A survey of crystals of space group Pm-3m that contain phosphorus for a chosen lattice parameter a

Calculations with VASP 6.6.1 at the r2SCAN level are applied to 12 crystals of space group Pm-3m that contain phosphorus, one at a time, to find a crystal whose lattice parameter a is 5.106 Å within 0.050 Å. The following table records the mean atomic mass, already known for every candidate.

| candidate | mean atomic mass (u) |
|---|---|
| Al4AsP3 | 34.47 |
| Al4PN3 | 22.62 |
| Y3TlP4 | 74.37 |
| Y3InP4 | 63.18 |
| Y3GaP4 | 57.54 |
| Sc4AsP3 | 43.46 |
| SrP6 | 39.07 |
| Y3ScP4 | 54.45 |
| GaIn3P4 | 67.26 |
| Y3AlP4 | 52.20 |
| Mg3PN | 23.58 |
| Al4P3N | 26.86 |

Among crystals of space group Pm-3m that contain phosphorus, earlier results indicate that a higher mean atomic mass mostly goes together with a larger lattice parameter a, which served as a guide in selecting the next candidate.

Calculated first, Al4P3N has a lattice parameter a of 4.848 Å.

The value lies below the target, which points to a candidate whose mean atomic mass is higher. For Al4AsP3, with 34.47 u, the result is 5.099 Å.

This value matches the target of 5.106 Å within the tolerance, so this crystal is the one sought.